For AlInSbAs (R3m) we set out to find the pressure at which its lattice parameter c reaches 20.97 Å, within 0.01 Å, by calculation with PET-OMAD-S in UPET. The set of settings we were able to run comprises 0, 0.5, 1 and 2 GPa and nothing else.

We began at 2 GPa and obtained 20.86 Å. Since pressure usually shortens the lattice parameters, and the value found so far was too low, the search shifted to 1 GPa, where the result was 20.97 Å. Since this is within the tolerance, the search was complete.